Calculations with PBEsol in Quantum ESPRESSO 7.5 were used to find the biaxial strain in the (0001) plane at which AlBN2 (P3m1) has a band gap of 3.188 eV, within 0.040 eV. No setting other than -4.5, -3, -1.5 and 0 % is accessible to the calculations.

The first run, at 0 %, gave 4.024 eV. Starting at the limit of the range, the first run gave too high a value. The remaining settings all lie on one side of it. Of these, -1.5 % comes next. Its run gives 3.781 eV.

Drawing a straight line through the last two results gives about -5.2 % for the target. The closest setting available, -4.5 %, gave 3.195 eV. This lies within the tolerance of the target value. No further runs are needed.